To establish the biaxial strain in the (100) plane that gives HfPtSe4 (P2/m) a strain normal to the plane of 0.683 % (tolerance 0.100 %), a series of PBE+D3(BJ) calculations was performed with GPAW 26.7.0. Runs are available at -1.6, -0.8, +0.8 and +1.6 % and at no other settings.

At +1.6 %, the initial run gave a value of -1.548 %.

The next setting, -0.8 %, was selected on physical grounds: the value so far was too low, and a crystal that is stretched in a plane usually gets thinner across it. This run gave 0.711 %.

With this value inside the tolerance, the search was concluded.

By interpolation, the precise value of 0.683 % corresponds to about -0.770 %.